# Choosing the biaxial strain in the (100) plane for a desired minimum direct gap in AlBN2 (Cm)

At which biaxial strain in the (100) plane does the minimum direct gap of AlBN2 (Cm) come to 3.119 eV, within 0.030 eV? This is determined here with LDA calculations carried out in SIESTA. It should be kept in mind that the runs are restricted to the settings -1.6, -0.8, 0, +0.8 and +1.6 %.

The initial run is made at -0.8 % and gives 3.516 eV.
The result so far is too high, but with only one point the direction of change is not yet known. A second run at +0.8 % gives 3.242 eV.
The last two runs define a straight line that crosses the target at about +1.52 %. Of the available settings, +1.6 % is closest, and it yields 3.132 eV.
This is close enough to the target to end the search, which took three runs in total.